Runs with PBEsol in GPAW 26.7.0 determine at which share of In replaced by Al the volume per atom of GaInAs2 (R3m) comes to 23.013 Å³, within 0.100 Å³. Runs are possible only at the following settings: 0, 33.3, 66.7 and 100 %.

First run at 0 %: 25.535 Å³. Because the first run, at the end of the range, already came out too high, the search moves to the remaining side and continues with 66.7 %: 23.767 Å³. Taking the last two runs as a straight line, the target falls at about 95 %. The closest setting available, 100 %, yields 22.997 Å³. The result is within the tolerance, and the search stops.